Target for Sc5Al3N8 (R-3m): a volume per atom of 9.837 Å³, within 0.010 Å³. I change the strain along [1-100] under uniaxial stress and calculate each setting with PBEsol in Quantum ESPRESSO. Runs are possible at -4.5, -3, -1.5 and 0 % and at no other setting.

I started at 0 % and got 10.088 Å³. So far the result is too high. I know that stretching a crystal usually gives it more volume, so the next setting to try was -3 %. It gave 9.918 Å³. The linear estimate from the last two runs is about -4.4 %. I used -4.5 %, the closest setting, and got 9.836 Å³. Close enough to 9.837 Å³. Search done.